**Control of the volume per atom of LaAlO3 (cubic perovskite) by the strain along [110] under uniaxial stress**

Which strain along [110] under uniaxial stress gives LaAlO3 (cubic perovskite) a volume per atom of 10.782 Å³, within 0.010 Å³? Runs with PBEsol in VASP 6.6.1 settle the question. Calculations are available only at the following settings: -2, -1, 0, +1 and +2 %.

Starting at 0 %, the value comes out as 10.726 Å³. The value so far is too low. Since stretching a crystal usually gives it more volume, the next run uses +2 %, which gives 10.850 Å³. A linear estimate from the last two runs points to about +0.9 %. The closest setting available is +1 %, which gives 10.787 Å³. The value falls inside the tolerance around the target, 10.782 Å³, and the search ends.

The table lists each of these runs in sequence.

| strain (%) | volume per atom (Å³) |
|---|---|
| 0 | 10.726 |
| 2 | 10.850 |
| 1 | 10.787 |